We search for the share of B replaced by Ga that gives BP (zinc blende) a longitudinal speed of sound of 7.375 km/s within 0.200 km/s. The longitudinal speed of sound is calculated with PET-OMAD-S in UPET. Only the settings 0, 25, 50, 75 and 100 % are available for calculation.

The first run, at 0 %, gives 10.604 km/s. A value that is too high at the end of the range leaves only one direction open. This was the case for the first run. The next run used 50 %. The calculation gave 7.377 km/s. The target is met within the tolerance. The search ends with this run.